Finding a target minimum direct gap within crystals that contain antimony

Here 14 crystals that contain antimony are searched for a minimum direct gap of 1.152 eV, within 0.100 eV. HSE06 runs in VASP 6.6.1 take them one after another. These calculations used structures already relaxed with PBEsol. For all candidates, the mean atomic mass is available beforehand:

| candidate | mean atomic mass (u) |
|---|---|
| Al2GaSb2As (P3m1) | 73.69 |
| Na3Sb (Fm-3m) | 47.68 |
| Ca2InSbO6 (P4/mmm) | 41.27 |
| YbMg2Sb2 (P-3m1) | 93.04 |
| Li2CuSb (F-43m) | 49.80 |
| NaCdSb (P4/nmm) | 85.72 |
| LiCr4SbO8 (I-4m2) | 33.19 |
| BiSbSe3 (R3m) | 113.53 |
| AlGa5Sb6 (P3m1) | 92.18 |
| In4Sb3P (P-43m) | 106.94 |
| Ga4SbP3 (P-43m) | 61.70 |
| Tl3SbSe3 (R3m) | 138.83 |
| ZnSnSb2 (I-42d) | 106.90 |
| Al4GaSb2P3 (R3m) | 51.41 |

Earlier results for crystals that contain antimony show that a higher mean atomic mass mostly goes with a smaller minimum direct gap. This guides the choice.

The first candidate is In4Sb3P. Its minimum direct gap comes out as 0.420 eV.

The last result is below the target, so the search moves to a lower mean atomic mass. NaCdSb, with 85.72 u, gives 0.870 eV.

Linear estimate from the last two results: a mean atomic mass near 72.42 u. Of the remaining candidates, Al2GaSb2As, at 73.69 u, comes nearest. Result: 0.346 eV.

The rule of thumb fails for Al2GaSb2As, whose result drifted from the target. More than mean atomic mass is at work. To bring the value up, the next candidate has a lower mean atomic mass: Na3Sb (47.68 u). It returns 1.126 eV.

This is the crystal that was looked for.